### A screen of crystals of three elements for a chosen c-axis Drude plasma energy

We search 13 crystals of three elements for one with a c-axis Drude plasma energy of 3.68 eV to within 0.10 eV, running PBEsol calculations in GPAW one candidate at a time. Earlier calculations give the Fermi velocity of each candidate, listed below.

| candidate | structure | mean Fermi velocity (×10⁵ m/s) |
|---|---|---|
| Hf2CN | R3m | 5.3 |
| GaInAs2 | R-3m | 8.0 |
| PtRhMo2 | P4mm | 4.8 |
| ZrVC2 | R-3m | 4.0 |
| TiVSi2 | P4/mmm | 2.8 |
| NiCuRu2 | P3m1 | 3.2 |
| NbCrGe | P3m1 | 3.1 |
| TaGeC2 | R3m | 4.4 |
| Mo2AsP | P-6m2 | 5.7 |
| Zr2CN | R3m | 4.5 |
| AlCoCu | I4mm | 3.9 |
| TiAl2Rh | P4/mmm | 3.8 |
| HfNbC2 | P4/mmm | 7.1 |

For crystals of three elements, earlier results suggest a simple guide: a higher Fermi velocity usually comes with a higher c-axis Drude plasma energy.

1. We start with Hf2CN, whose c-axis Drude plasma energy comes out as 4.41 eV.
2. With the result above the target, the next choice is TaGeC2, which has a lower Fermi velocity of 4.4 ×10⁵ m/s. Its result is 4.57 eV.
3. With TaGeC2, the result went the wrong way, so the Fermi velocity clearly is not the whole story. We keep searching. With the result above the target, the next choice is NiCuRu2, which has a lower Fermi velocity of 3.2 ×10⁵ m/s. Its result is 4.96 eV.
4. This time the rule of thumb fails: NiCuRu2 takes us further from the target, which shows that the Fermi velocity alone does not decide the outcome. We continue. Since the result is above the target, we pick a crystal with a lower Fermi velocity, namely TiVSi2 (2.8 ×10⁵ m/s). It gives 3.73 eV.

That lies close enough to 3.68 eV, so this is the crystal the search was meant to find.